Here there are 12 crystals that contain tin, and the goal is the one whose minimum direct gap comes to 0.871 eV, within 0.030 eV. Each candidate is calculated separately with LDA, using VASP. The starting point is a set of structures relaxed with r2SCAN+D3(BJ), a different method from the one behind these results.

Each candidate's mean atomic mass is already available, as listed here:

| candidate | structure | mean atomic mass (u) |
|---|---|---|
| HfSn3S8 | P-3m1 | 65.92 |
| Sn3Se5S | Cm | 87.01 |
| GeSn2Se5S | Cm | 81.89 |
| Pt2Sn3S10 | C2/m | 71.13 |
| Sn2SeS3 | C2/m | 68.76 |
| SnPbI6 | R3 | 135.91 |
| SnH20Se2C8Cl4 | P2_1/c | 15.28 |
| Sn2SeS3 | Cm | 68.76 |
| ZrSn2S6 | C2/m | 57.89 |
| Sn4TeS7 | P3m1 | 68.91 |
| ZnSnO2 | P4mm | 54.02 |
| SnSeS | P2_1/m | 76.58 |

Among earlier results for crystals that contain tin, those with a higher mean atomic mass mostly have a smaller minimum direct gap, so that is what guides the choice here. We start with Sn2SeS3 (C2/m), and its minimum direct gap comes out as 1.007 eV. The result is too high, so a crystal with a higher mean atomic mass comes next: SnSeS, with a mean atomic mass of 76.58 u. It gives 0.870 eV. This is the one we wanted, and the search ends after two runs.